# Which biaxial strain in the (001) plane gives ScBAs2 (Cm) the wanted in-plane stress

For ScBAs2 (Cm), the biaxial strain in the (001) plane is varied until the in-plane stress reaches -2.57 GPa, within 0.50 GPa. Each value comes from PET-MAD-S 1.6 in UPET 0.3.1. Runs are restricted to -3, -1.5, +1.5 and +3 %, and no other settings can be requested.

The first run, at +1.5 %, gives 2.42 GPa.

The value so far is too high. Since more stretching needs more tensile stress, the next setting is -1.5 %, which gives -2.45 GPa.

With this result inside the tolerance, the search is complete.